### Searching point defects in crystals that contain silicon for one with a wanted substitution energy

To find, among 11 point defects in crystals that contain silicon, the one with a substitution energy of -0.74 eV, within 0.10 eV, I calculated the candidates one by one using SevenNet-l3i5 in SevenNet. The following table gives the change in volume per atom of all the candidates, as found in earlier calculations.

| candidate | crystal structure | defect | change in volume (%) |
|---|---|---|---|
| PdPt3Si2Ge2 | Pm | Ga-doped, cell of 32 atoms | 0.359 |
| SiGe3O8 | R-3 | Al-doped, cell of 24 atoms | 0.425 |
| ZnCu2SiSe4 | I-4 | Bi-doped, cell of 32 atoms | 3.617 |
| ZnAg2SiO4 | Pc | Au-doped, cell of 32 atoms | 2.209 |
| SrAlSi | P-6m2 | In-doped, cell of 24 atoms | 1.355 |
| SiGeSn2 | P3m1 | P-doped, cell of 32 atoms | -0.154 |
| ZrCuSiP | P4/nmm | Zn-doped, cell of 32 atoms | 0.779 |
| ZrHfSi2 | Amm2 | As-doped, cell of 24 atoms | 1.059 |
| Ni3PtSi4 | Pm | Ag-doped, cell of 32 atoms | 2.551 |
| CoNiSi4 | R-3m | Cu-doped, cell of 24 atoms | 1.792 |
| Si5C | I-4m2 | Co-doped, cell of 54 atoms | -2.022 |

For point defects in crystals that contain silicon, earlier results show the change in volume per atom and substitution energy mostly rise together: where the change in volume per atom is larger, the substitution energy is mostly higher as well. That guided the choice.

To begin with I took Ga-doped PdPt3Si2Ge2, which gave -0.04 eV.

Since the result was above the target, I moved to P-doped SiGeSn2, with a smaller change in volume per atom of -0.154 %, and got 0.07 eV.

Contrary to the rule of thumb, P-doped SiGeSn2 took the value further from the target, which shows that the change in volume per atom does not decide everything. The search went on nonetheless. To bring the value down, the next candidate needed a smaller change in volume per atom, so I took Co-doped Si5C (-2.022 %), which gave -0.80 eV.

That makes this crystal the one being looked for, and the search stops here.